Dependence of the volume per atom of NaTaO3 (cubic perovskite) on biaxial strain in the (001) plane

The question is at which biaxial strain in the (001) plane the volume per atom of NaTaO3 (cubic perovskite) comes to 12.327 Å³ to within 0.030 Å³. It is answered by calculations with r2SCAN in VASP. Only the settings 0, +1, +2 and +3 % are available for the calculations.

First setting: +3 %. Result: 12.949 Å³. At this stage the result is too high, and stretching a crystal usually gives it more volume. Setting +2 % is therefore run next. It gives 12.735 Å³. The last two runs, joined by a straight line, place the target at about +0.1 %. At 0 %, the nearest setting available, the result is 12.314 Å³. This is within the tolerance, and the search ends.